# Finding the pressure that gives ScGaN2 (P4/mmm) a chosen lattice parameter c

This section asks what pressure brings the lattice parameter c of ScGaN2 (P4/mmm) to 4.41 Å. A tolerance of 0.01 Å applies, and the calculations use PBE in VASP. The accessible settings are limited to 0, 3, 6 and 12 GPa.

The first setting tried is 12 GPa. It gives 4.36 Å. Because pressure usually shortens the lattice parameters, the search can respond to a value that is too low in a definite way. It continues with 6 GPa. That run gives 4.40 Å. This lies within the tolerance of the target, and the search ends.